The search covers 15 crystals that contain chlorine. Target: an elastic constant C12 of 53 GPa, within 3 GPa. Each candidate is calculated in turn, with PET-OMAD-S in UPET 0.3.1. Known values of the formation energy, from earlier calculations, are as follows:

```
candidate,formation energy (eV/atom)
Cu4BN2Cl (P4/mmm),0.1027
Ca2PCl (R-3m),-1.7126
Pt2NCl (P-4m2),0.3141
Ag3BrCl2 (I4/mmm),-0.3981
Ca2SbCl (P3m1),-1.4992
Cs2InAgCl6 (Fm-3m),-1.4377
Sc3Si2Cl (P-3m1),-0.9055
Cs2ScTlCl6 (P4/mmm),-1.7756
Na3LiCl4 (P-43m),-1.7587
ScH2Cl (P6/mmm),-1.0402
Li6MgCl8 (Fm-3m),-1.8852
Zn2Ge2N3Cl3 (R3),-0.3366
CsCuICl (P4/mmm),-0.4743
RbLaAsCl (R3m),-1.4518
KCl (rock salt),-1.9863
```

For crystals that contain chlorine, formation energy and elastic constant C12 tend to rise together. Earlier results show a higher formation energy mostly paired with a higher elastic constant C12. This steers the choice.

1. The opening candidate, Cs2ScTlCl6, yields 7 GPa.
2. The value lies below the target. A candidate with a higher formation energy is needed. Sc3Si2Cl, at -0.9055 eV/atom, gives 44 GPa.
3. By a linear estimate, the target lies near a formation energy of -0.6939 eV/atom. The next candidate is CsCuICl (-0.4743 eV/atom), the closest left. It gives 14 GPa.
4. The result for CsCuICl moved away from the target. This goes against the rule of thumb. The formation energy alone does not decide the outcome. Since the value is below the target, Pt2NCl follows, with its higher formation energy of 0.3141 eV/atom. It gives 75 GPa.
5. A straight line through the last two results puts the target at a formation energy of about 0.0298 eV/atom. Of the remaining candidates, Cu4BN2Cl comes nearest, at 0.1027 eV/atom. It gives 106 GPa.
6. The rule of thumb fails for Cu4BN2Cl. The result moved away from the target. The formation energy is only a partial guide. Since the value is too high, Ag3BrCl2 is tried next for its lower formation energy of -0.3981 eV/atom. It gives 53 GPa.

This is the crystal that was looked for. The search took six runs.